### Carbon vacancies: selection by defect formation energy

To identify which of 15 carbon vacancies had a defect formation energy of 1.78 eV within 0.10 eV, the candidates were calculated individually with PET-OMat-S in UPET 0.3.1.

Earlier calculations had already provided the maximum shift of a host atom for each candidate, as shown below.

\begin{tabular}{lrrr}
\hline
candidate & crystal structure & defect & max. shift of a host atom (Å) \\
\hline
ScTaInC & P-6m2 & C vacancy, cell of 31 atoms & 0.04 \\
WSiC2 & P6\_3mc & C vacancy (4-fold site), cell of 31 atoms & 0.54 \\
Ti2Ta2C3 & R3m & C vacancy (site 2 of 3), cell of 27 atoms & 0.07 \\
Si4GeSnC4 & P3m1 & C vacancy (site 1 of 4), cell of 29 atoms & 1.33 \\
Si6SnC & P-42m & C vacancy, cell of 31 atoms & 0.44 \\
Ta3CN2 & R32 & C vacancy, cell of 23 atoms & 0.02 \\
Y3C2I & P-3m1 & C vacancy, cell of 23 atoms & 0.09 \\
TiWMoC2 & R3m & C vacancy (next to 3 Mo and 3 W), cell of 34 atoms & 0.09 \\
Ta3NbC4 & Pm-3m & C vacancy (next to 6 Ta), cell of 31 atoms & 0.09 \\
TiTa2Nb2C5 & Cm & C vacancy (site 1 of 5), cell of 29 atoms & 0.13 \\
Al4C3 & R-3m & C vacancy (5-fold site), cell of 27 atoms & 0.14 \\
Si7C & P-43m & C vacancy, cell of 31 atoms & 0.04 \\
ZrHfCO & R3m & C vacancy, cell of 27 atoms & 0.07 \\
HfTa2Nb2C5 & R3m & C vacancy (next to 3 Nb and 3 Ta), cell of 29 atoms & 0.12 \\
Zr2NbMoC4 & C2/m & C vacancy (next to 2 Mo, 1 Nb and 3 Zr), cell of 31 atoms & 0.18 \\
\hline
\end{tabular}

In earlier results for carbon vacancies, crystals whose maximum shift of a host atom was larger mostly had a lower defect formation energy. Candidates were chosen with this in mind.

The first candidate was the C vacancy in TiWMoC2, whose defect formation energy came out as -0.47 eV.

As the value fell short of the target, the next candidate was the C vacancy in Ta3CN2, whose maximum shift of a host atom was smaller at 0.02 Å. The result was 2.54 eV.

The value lay above the target, so the search moved to a larger maximum shift of a host atom. For the C vacancy in Ti2Ta2C3, with 0.07 Å, the calculation gave 1.72 eV.

This result identified the crystal that had been sought, after three runs.